We want the biaxial strain in the (001) plane at which Ta2O5 (Cmmm) has a strain normal to the plane of -0.060 %, give or take 0.010 %. The runs below use PBEsol in VASP 6.6.1. For this one, runs can be done at -1, -0.5, +0.5 and +1 % and nowhere in between.

Starting at +1 %, the run gives -0.108 %.
The value so far is too low. Since a crystal that is stretched in a plane usually gets thinner across it, the next setting to try is -0.5 %, and that gives 0.055 %.
Fitting a straight line to the last two runs suggests +0.56 %. The closest setting on offer is +0.5 %, and the result is -0.054 %.
The result is within the tolerance around the target, which ends the search after three runs.